We look for a density of 4.27 g/cm³, within 0.40 g/cm³, among 11 crystals of three elements, calculating one candidate at a time with r2SCAN in the unnamed code.

This table lists the known mean atomic mass of each candidate.

```
candidate	mean atomic mass (u)
LiAgO (R3m)	44
AlCuIr2 (P3m1)	119
Lu3MgO (Pm-3m)	113
GdPtBi (half-Heusler)	187
TiAl6W (P4/mmm)	49
FeCoPt2 (F-43m)	126
AlBSb2 (P3m1)	70
AlGa2Sb3 (C222_1)	89
Sc3AlN4 (Cmmm)	27
HfWO4 (P-42_1m)	71
Hf2GeO6 (P-3m1)	58
```

Earlier results show a rule for crystals of three elements: if the mean atomic mass is higher, the density is mostly higher too. The choice follows this rule.

The first candidate is AlGa2Sb3, with a density of 5.06 g/cm³.

The result is above the target, so we move to a lower mean atomic mass. The crystal HfWO4, at 71 u, gives 9.92 g/cm³.

This is a step in the wrong direction: HfWO4 breaks the rule of thumb. More than mean atomic mass matters here, and we keep looking. Since the value is too high, the next candidate has a lower mean atomic mass: Sc3AlN4 with 27 u, giving 4.25 g/cm³.

This is the crystal we were looking for.